# Searching among crystals of space group P3m1 that contain carbon for a crystal with a target formation energy

The task is to find, among 9 crystals of space group P3m1 that contain carbon, one with a formation energy of 0.63 eV/atom ± 0.06 eV/atom. Candidates are calculated one after another with PBEsol in VASP 6.6.1. The volume per atom of each candidate is known from earlier calculations and is listed in the table below.

| candidate | volume per atom (Å³) |
|---|---|
| Sn2C | 20.292 |
| Ti3Nb3Si2C4 | 12.247 |
| Ta4SnPbC4 | 16.417 |
| TaVMoC3 | 9.992 |
| TiTa4WC6 | 10.677 |
| TiTa2VC2 | 12.674 |
| NbAlPC | 15.835 |
| Ge2Pb9C | 33.850 |
| Zr3Hf3C4 | 15.141 |

A guide for the search comes from earlier results for crystals of space group P3m1 that contain carbon. Within this group, a larger volume per atom mostly goes with a higher formation energy.

The first candidate is TiTa2VC2, with a formation energy of -0.57 eV/atom.

The value is too low, so the search turns to a larger volume per atom: Ge2Pb9C, at 33.850 Å³, gives 0.62 eV/atom.

Ge2Pb9C meets the target of 0.63 eV/atom with 0.62 eV/atom, after two runs.